### Determination of the pressure at which SrTiO3 (cubic perovskite) attains a target density

It was to be determined at which pressure the density of SrTiO3 (cubic perovskite) comes to 5.16 g/cm³ within 0.01 g/cm³. Calculations were performed with VASP at the r2SCAN level. Runs are available at 0, 1.5, 3 and 4.5 GPa only.

Initially, 0 GPa was used, and 5.08 g/cm³ was obtained.

A value that is too low has been obtained up to this point. Since pressure raises the density, the setting 3 GPa is selected next, and the result is 5.16 g/cm³. The tolerance is met, and the search is concluded with two runs in total.